# Which biaxial strain in the (001) plane gives Sn4Se3S5 (Cm) the minimum direct gap we want?

At which biaxial strain in the (001) plane does the minimum direct gap of Sn4Se3S5 (Cm) reach 0.61 eV, within 0.01 eV? I answer this with PBEsol calculations in GPAW with local orbitals. Keep in mind that the calculations cover just -2.4, -1.6, -0.8 and 0 %. Values in between were not computed.

The first calculation is at −1.6 %. It gives 0.45 eV. This is too low, and one run does not tell me which way to go. So I make a second run at −0.8 %, which gives 0.53 eV. A straight line through the last two runs reaches the target at about 0.00 %. The nearest setting available is 0 %, and it gives 0.61 eV. At 0 % I get 0.61 eV, which meets the target of 0.61 eV. The search took three runs.